The volume per atom of InNi2Bi (Pmn2_1) should reach 18.00 Å³, within 0.02 Å³. The biaxial strain in the (010) plane needed for this is found by PBE calculations in VASP 6.6.1. Results can be obtained for 0, +1.5, +3 and +4.5 %, but not for intermediate or other settings.

The run at +3 % comes first and gives 18.18 Å³. As the value is too high and stretching a crystal usually gives it more volume, the next run uses +1.5 %. The result is 18.01 Å³. With the target of 18.00 Å³ met within tolerance, no further run is needed. The search took two runs.